Which of 15 crystals of three elements has a volume per atom of 31.04 Å³, within 1.00 Å³? We calculate the volume per atom one candidate at a time with AM05 in Quantum ESPRESSO.

The mean atomic mass is already known for every candidate and is listed in the table below.

| candidate | mean atomic mass (u) |
|---|---|
| YNbO4 (P-4m2) | 40.97 |
| YGaN2 (P3m1) | 46.66 |
| MgCdTe2 (P-4m2) | 97.98 |
| Li4SO (P4/mmm) | 12.64 |
| BaLiSb (P-6m2) | 88.68 |
| BaLiP (P-6m2) | 58.41 |
| Cd2TeSe (P-4m2) | 107.85 |
| Sc3SnC (Pm-3m) | 53.12 |
| YAlO3 (I4/mcm) | 32.78 |
| TiPdSi2 (Pmmm) | 52.61 |
| MgZnO2 (P4/mmm) | 30.42 |
| Co4Si3Ge (R3) | 49.08 |
| BaLiAs (P-6m2) | 73.06 |
| AlInO3 (I4/mcm) | 37.96 |
| In2CdTe4 (I-4) | 121.78 |

Since earlier results for crystals of three elements show a higher mean atomic mass mostly accompanying a larger volume per atom, the search among them relied on this tendency.

The search starts with TiPdSi2, for which the volume per atom is 13.77 Å³. This is too low, so a crystal with a higher mean atomic mass comes next: Cd2TeSe, whose mean atomic mass is 107.85 u. It gives 31.63 Å³. This is the crystal that was sought, and the search ends here.